Screening crystals that contain tungsten for a target volume per atom

The goal is a volume per atom of 15.649 Å³, to within 0.200 Å³, among 12 crystals that contain tungsten. Candidates are calculated one after another with MACE-MPA-0 in MACE 0.3.16.

The candidates and their known mean atomic mass:

| candidate | structure | mean atomic mass (u) |
|---|---|---|
| CrWSi2Ge2 | Amm2 | 73 |
| W3Mo | Cmmm | 162 |
| Ca2MgWO6 | Fm-3m | 38 |
| TaNbWC3 | P3m1 | 82 |
| GaW3 | Pm-3n | 155 |
| Al6WO12 | R-3 | 28 |
| WSiO5 | Amm2 | 42 |
| NbW2Mo | Pm | 139 |
| WMoSi4 | P4/nmm | 65 |
| TaWCN | R3m | 98 |
| WMoN2 | P6_3/mmc | 77 |
| TaWMoP3 | P3m1 | 92 |

Among crystals that contain tungsten, a higher mean atomic mass has mostly gone with a larger volume per atom in earlier results, and the search uses this.

Starting with WSiO5, the volume per atom comes out at 12.015 Å³. Too low, so next comes a crystal with a higher mean atomic mass: TaWMoP3, at 92 u. It gives 14.594 Å³. A straight line through the last two results puts the target at a mean atomic mass of about 112 u. Nearest among the rest is TaWCN (98 u), which gives 10.670 Å³. Against the rule of thumb, the value for TaWCN is further from the target. The mean atomic mass is clearly not the whole story. Since that is too low, W3Mo, with a higher mean atomic mass of 162 u, is next. Result: 15.932 Å³. A straight line through the last two results gives a target mean atomic mass of about 159 u. GaW3, at 155 u, is the closest one left and yields 15.594 Å³. The crystal fits the target 15.649 Å³. The search is finished.